**Finding the biaxial strain in the (0001) plane that gives Ga4SeS3 (P3m1) a chosen volume per atom**

The volume per atom of Ga4SeS3 (P3m1) is to be brought to 22.934 Å³, within 0.020 Å³, by choosing the biaxial strain in the (0001) plane. PBE+D3(BJ) calculations in GPAW are used. Runs can be made at 0, +0.5, +1 and +1.5 % only.

The first run, at 0 %, gives 22.456 Å³. So far the value was too low. The search moved to +0.5 % because stretching a crystal usually gives it more volume. This run gave 22.611 Å³. The last two runs define a straight line. It meets the target at about +1.54 %. The next run is at +1.5 %, the nearest setting. The result is 22.932 Å³. The result lies within the tolerance. No further runs were needed.